The 10 crystals of space group Pm considered here are calculated one at a time with GFN1-xTB in tblite, until one gives a density of 3.3 g/cm³ within 0.1 g/cm³. The following table gives the known mean atomic mass of every candidate.

\begin{tabular}{lr}
\hline
candidate & mean atomic mass (u) \\
\hline
Si5SnN8 & 26.5 \\
Al10SbAsP8 & 35.7 \\
Ga2In2AsN3 & 60.8 \\
In10SbAsP8 & 79.6 \\
Al8As5P3 & 42.7 \\
Al2Ga6Sb2AsP5 & 59.1 \\
AlGa5As6 & 68.8 \\
Ga10SbAsP8 & 57.1 \\
Al7GaAs8 & 53.6 \\
Si2SnN4 & 33.0 \\
\hline
\end{tabular}

The choice is guided by earlier results for crystals of space group Pm, in which a higher mean atomic mass is mostly accompanied by a higher density. The search begins with Al2Ga6Sb2AsP5, which gives 4.2 g/cm³. With the result above the target, Al10SbAsP8 follows, having a mean atomic mass of 35.7 u, which is lower. Its result is 2.7 g/cm³. A linear estimate from the last two results places the target near a mean atomic mass of 45.1 u. The closest remaining candidate is Al8As5P3, at 42.7 u, which yields 3.3 g/cm³. As the value meets the target of 3.3 g/cm³ within the tolerance, the search ends with this crystal.